# Target mean nearest-neighbour distance of WMoTe4 (P2_1/m) reached through the biaxial strain in the (001) plane

At which biaxial strain in the (001) plane does the mean nearest-neighbour distance of WMoTe4 (P2_1/m) come to 2.7897 Å, within 0.0006 Å? This is determined with rVV10 in the unnamed code. Calculations are available for -2.4, -1.2, 0, +1.2 and +2.4 % only.

The search is started at +2.4 %, which gives 2.7916 Å. The result is too high, and stretching a crystal usually moves its atoms apart. The next setting is therefore 0 %, for which 2.7857 Å is obtained. Linear estimation from the last two results gives about +1.6 %. At +1.2 %, the nearest setting available, 2.7885 Å is obtained. The results for the neighbouring settings +1.2 % and +2.4 % bracket the target of 2.7897 Å, and no setting in between is available. Neither is within the tolerance. +1.2 % is closest, with 2.7885 Å. By linear interpolation the target corresponds to about +1.7 %.

The complete sequence of runs is given in the table below.

| strain (%) | mean nearest-neighbour distance (Å) |
|---|---|
| 2.4 | 2.7916 |
| 0 | 2.7857 |
| 1.2 | 2.7885 |